For K4Br2O (I4/mmm), the share of K replaced by Na is sought at which the band gap equals 2.715 eV, within 0.040 eV. Calculations with HSE06@PBE, carried out in GPAW, provide the answer. These calculations start from structures that had been relaxed with PBEsol. Only the settings 0, 25, 50, 75 and 100 % are accessible to calculation.

At 25 %, the starting point, the result is 2.580 eV. As the result is too low and its dependence on the setting is not yet known, a second run is carried out at 50 %. The value obtained is 2.692 eV. The result is thus close enough to the target, and the search is complete after two runs.